The question here is at which biaxial strain in the (001) plane the strain normal to the plane of AlAsO4 (I-4) comes within 0.1 % of 1.1 %. I answered it with PBEsol calculations in VASP. My runs can be set up at -1.6, -0.8, +0.8 and +1.6 % and nowhere else.

A first calculation at -0.8 % gives 0.6 %. The current value is too low. From physics, a crystal that is stretched in a plane usually gets thinner across it. The next setting is therefore -1.6 %, and there the value is 1.1 %. That result lies close enough to the target of 1.1 %, and the search stops after two runs.